The question is at which biaxial strain in the (10-10) plane the minimum direct gap of AlInO3 (R32) reaches 2.700 eV, within 0.007 eV. I answered it with PBE calculations in VASP. Calculations can only be done at -3.6, -2.4, -1.2 and 0 %.

Starting at 0 %, the result is 2.619 eV.

The first result, taken at the outermost setting, was under the target. The search can only move one way from there, so −1.2 % followed, giving 2.679 eV.

The last step went the right way but not far enough, so the next run is at −2.4 %, further along. It gives 2.712 eV.

Neither −2.4 % nor −1.2 % gets within the tolerance of the target value 2.700 eV, although the target lies between their results and no setting lies between them. −2.4 % is nearer, at 2.712 eV. Linear interpolation between the two gives about −2.0 %.